Which of these 9 films that contain palladium has a maximum atomic spin moment of 3.290 μB, within 0.100 μB? We calculate the maximum atomic spin moment with LDA (VWN) in FLEUR MaX-R8.1, one candidate at a time. Before these calculations, the structures had been relaxed with PBEsol, which is not the method used for the values here. The table below lists the density of states near the Fermi level of each candidate, taken from earlier calculations.

```
candidate	crystal structure	film	DOS within 0.2 eV of the Fermi level (states/eV per atom)
MnPd(110)	CsCl type	4.3 Å	0.5
Co3CuPd(001)	–	8 Å, Cu at the surface	1.2
Co3Pd2(001)	–	8 Å, Pd at the surface	1.2
Ti3Au4Pd2(001)	–	13 Å, Pd at the surface	1.0
Co3NiPd(001)	–	8 Å, Ni at the surface	1.4
NiPd(100)	–	13 Å, Pd at the surface	1.7
FePd3(111)	Cu3Au type	8.8 Å	0.9
Ni3AuPd2(100)	–	13 Å, Au at the surface	1.5
Co3AgPd(001)	–	8 Å, Ag at the surface	1.2
```

Earlier results for films that contain palladium show that those with a higher density of states near the Fermi level mostly have a smaller maximum atomic spin moment. We use this to guide the choice.

We begin with MnPd(110), which gives 3.968 μB.

To bring the result down, we pick a crystal with a higher density of states near the Fermi level, namely FePd3(111) at 0.9 states/eV per atom. The calculation gives 3.236 μB.

This crystal is the one we were looking for, since its result lies within the tolerance of the target.